Tuning the volume per atom of Au2Bi (cubic Laves) through the pressure

For Au2Bi (cubic Laves), where does the volume per atom hit 21.33 Å³, to within 0.01 Å³, as we vary the pressure? We find out with TPSS in VASP. We're limited here, because the only settings available for a run are 0, 0.5, 1 and 1.5 GPa.

We start at 0 GPa, which gives 21.41 Å³. The value so far is too high, and since pressure lowers the volume per atom, the next setting to try is 0.5 GPa, which gives 21.32 Å³. So we have hit the target of 21.33 Å³ within the tolerance, and it took two runs in total. For exactly 21.33 Å³, interpolation between the runs gives about 0.444 GPa.